Among 10 crystals that contain tellurium, we look for one with a minimum direct gap of 3.56 eV within 0.08 eV, calculating the minimum direct gap with DD-RSH-CAM in VASP for one candidate at a time. For the structures, we rely on a prior relaxation with r2SCAN+D3(BJ).

Each candidate comes with a known mean atomic mass, collected in the table below.

```
candidate        mean atomic mass (u)
Te2C (Pbcn)                     89.07
PTeH2C8F3 (P-1)                 20.91
TeCO (R3m)                      51.87
BiTeI (P3m1)                   154.49
Te2C (Pnma)                     89.07
AsTeI (P3m1)                   109.81
SbTeI (P3m1)                   125.42
BeTe (P-3m1)                    68.31
WTeS (R3m)                     114.50
Te2C (R-3c)                     89.07
```

Earlier results for crystals that contain tellurium show that those with a higher mean atomic mass mostly have a smaller minimum direct gap. This guides the choice of candidates. We calculate WTeS first and obtain 1.94 eV. The value falls short of the target, so we move to BeTe, whose mean atomic mass of 68.31 u is lower. It gives 3.57 eV. With this value within the tolerance, the search has found its crystal after two runs.